The biaxial strain in the (0001) plane that gives Nb3Al2Mo3 (R32) a chosen volume per atom

The target is a volume per atom of 15.713 Å³ for Nb3Al2Mo3 (R32), within 0.030 Å³. The setting to vary is biaxial strain in the (0001) plane. Each run uses PBEsol in VASP. The settings at which a calculation may be performed are restricted to -2, -1, 0, +1 and +2 %.

At +2 %, the first run yields 16.234 Å³. So far the result was too high. It is known that stretching a crystal usually gives it more volume. That pointed to +1 % as the next setting. The run gave 16.066 Å³. A linear estimate puts the target near -1.1 %. The nearest setting available is -1 %. There the result is 15.733 Å³. The target is met within the tolerance. That ends the search after three runs.